## Finding a crystal with a target band gap among crystals that contain iodine

The task is to find which of 10 crystals that contain iodine has a band gap of 1.0 eV, within 0.1 eV. The band gap is calculated for one candidate at a time with PBE in the unnamed code.

Earlier calculations give the mean nearest-neighbour distance of each candidate, listed in the table below.

| candidate | structure | mean nearest-neighbour distance (Å) |
|---|---|---|
| Na3CuI4 | R-3m | 3.12 |
| CuAu3I4 | R-3m | 2.95 |
| Sc8P3I3 | C2/m | 2.70 |
| PbI2 | rutile | 3.26 |
| LaTaP2I2 | R-3m | 2.76 |
| CsRbHgPdI6 | P4/nmm | 2.99 |
| CaZnIN | R3m | 2.53 |
| Cs2RbGe3I9 | P-3m1 | 3.24 |
| Pr2Co2I | P6_3/mmc | 2.80 |
| ZnCdIN | R3m | 2.47 |

The search is guided by a trend seen in earlier results for crystals that contain iodine. Those with a larger mean nearest-neighbour distance mostly also have a larger band gap.

First up is LaTaP2I2, with a result of 0.0 eV.

That is too low, so the next candidate has a larger mean nearest-neighbour distance: Na3CuI4, with 3.12 Å. It gives 1.7 eV.

The result is above the target. We move to a crystal with a smaller mean nearest-neighbour distance, Pr2Co2I at 2.80 Å, and obtain 0.0 eV.

From a straight line through the last two points, the target should lie near a mean nearest-neighbour distance of 2.99 Å. Among the remaining candidates, CsRbHgPdI6 (2.99 Å) is closest, and it yields 1.0 eV.

This crystal therefore meets the target of 1.0 eV, and the search is complete after four runs.